This entry records the search for the thickness of a film with (111) faces at which the density of states near the Fermi level of Nb (bcc) reaches 0.93 states/eV per atom, within 0.02 states/eV per atom. Each run is a PBE calculation performed in GPAW 26.7.0. Calculations are available only at the following settings: 4.8, 6.7, 8.6 and 10.5 Å.

The initial setting is 6.7 Å, and the corresponding result is 1.08 states/eV per atom. This is above the target. Since a single run does not show which direction to take, a second run is made at 10.5 Å. It gives 1.30 states/eV per atom. The last step moved the value away from the target, so the next run is made on the other side, at 4.8 Å. It gives 0.93 states/eV per atom. This lies within the tolerance around the target of 0.93 states/eV per atom, and the search ends after three runs.